Among 14 point defects in crystals that contain aluminium, we look for one with a substitution energy of 2.892 eV, to within 0.100 eV. Calculations use PBE in VASP, one candidate per run.

From earlier calculations, the distance to the site's neighbours of each candidate is already known:

| candidate | crystal structure | defect | mean distance to neighbours (Å) |
|---|---|---|---|
| AlGaInP3 | Imm2 | Sn-doped, cell of 30 atoms | 2.689 |
| Al2O3 | R-3 | N-doped, cell of 40 atoms | 1.986 |
| Al3Cu2PtIr2 | Cmm2 | Zn-doped, cell of 32 atoms | 2.702 |
| YAl3N4 | P3m1 | S-doped, cell of 32 atoms | 2.288 |
| Al2Ga2InSb5 | R3m | Sn-doped, cell of 40 atoms | 2.670 |
| AlInS3 | R32 | Ge-doped, cell of 30 atoms | 2.589 |
| Al3CoAg2 | P3m1 | Cd-doped, cell of 24 atoms | 2.657 |
| AlP | Imm2 | Ge-doped, +0.8% biaxial strain in the (110) plane, cell of 32 atoms | 2.460 |
| TiTaAl4 | Imma | Ge-doped, cell of 24 atoms | 2.824 |
| AlGaSbAs | R3m | Ge-doped, +2% biaxial strain in the (0001) plane, cell of 28 atoms | 2.525 |
| Al2GaIn2N5 | R3m | C-doped, cell of 30 atoms | 2.050 |
| AlInSbP | P3m1 | Cd-doped, cell of 36 atoms | 2.700 |
| CdAl2O4 | spinel | Cu-doped, cell of 28 atoms | 2.013 |
| Al2GaN3 | Cm | Ge-doped, cell of 36 atoms | 1.986 |

Earlier results for point defects in crystals that contain aluminium point to a trend. A larger distance to the site's neighbours mostly comes with a lower substitution energy, so we pick candidates accordingly.

Candidate one: Zn-doped Al3Cu2PtIr2. Result: 0.218 eV. Because the result is too low, C-doped Al2GaIn2N5 is calculated next. Its distance to the site's neighbours of 2.050 Å is smaller, and it yields 2.932 eV. This crystal meets the target, and the search ends after two runs.